The minimum direct gap of La2SO2 (P-3m1) is to be brought to 3.73 eV, within 0.02 eV, by varying the strain along [0001] under uniaxial stress. Each run is an r2SCAN calculation in Quantum ESPRESSO. All calculations use structures relaxed earlier with PBEsol. Only the settings -2.4, -1.2, 0, +1.2 and +2.4 % are available for runs.

The search starts at −2.4 %, which gives 4.04 eV. Since the first run sat at one end of the range and came out too high, only the settings on the opposite side are left. −1.2 % is next and gives 3.97 eV. A straight line through the last two runs reaches the target at about +2.9 %. The nearest available setting is +2.4 %, which gives 3.72 eV. The result is close enough to 3.73 eV, and the search is complete after three runs.

In order, the runs were as follows.

```json
[
  {"strain (%)": -2.4, "minimum direct gap (eV)": 4.04},
  {"strain (%)": -1.2, "minimum direct gap (eV)": 3.97},
  {"strain (%)": 2.4, "minimum direct gap (eV)": 3.72}
]
```